Here we search among 13 films that contain gallium for a surface energy of 1.559 J/m². A result within 0.040 J/m² counts as a match. We calculate the candidates one after another with CHGNet 0.3.0 in the chgnet package. The following table gives one value per candidate: its mean nearest-neighbour distance, as found in earlier calculations.

| candidate | crystal structure | film | mean nearest-neighbour distance (Å) |
|---|---|---|---|
| GaInSbAs(11-20) | P3m1 | 6.6 Å | 2.547 |
| GaAl3N4(010) | Cm | 4.7 Å | 1.842 |
| AlGa2Sb3(100) | Imm2 | 8.8 Å | 2.621 |
| GaInP2(100) | Pmn2_1 | 4.0 Å | 2.354 |
| AlGaS3(001) | C2/m | 20.6 Å | 2.297 |
| Ga2In3As5(100) | I-4m2 | 8.5 Å | 2.542 |
| BaLaGaO4(100) | I4mm | 6.0 Å | 2.087 |
| GaIn4As5(100) | Imm2 | 4.3 Å | 2.526 |
| ZrGaCo2(110) | Heusler | 4.2 Å | 2.469 |
| AlGaSbP(11-20) | P3m1 | 4.1 Å | 2.407 |
| MnGaGe(001) | P4/nmm | 5.9 Å | 2.527 |
| GaIn3P4(010) | Cm | 10.2 Å | 2.449 |
| ScAlGaN3(110) | I4mm | 8.6 Å | 2.034 |

Earlier results for films that contain gallium show that those with a larger mean nearest-neighbour distance mostly have a lower surface energy. We can use this to guide our choice among the candidates.

To begin, we calculate MnGaGe(001) and obtain a surface energy of 0.180 J/m². Too low. So the next pick has a smaller mean nearest-neighbour distance. GaAl3N4(010), with 1.842 Å, gives 1.546 J/m². That is within the tolerance, which means we have found the crystal we wanted.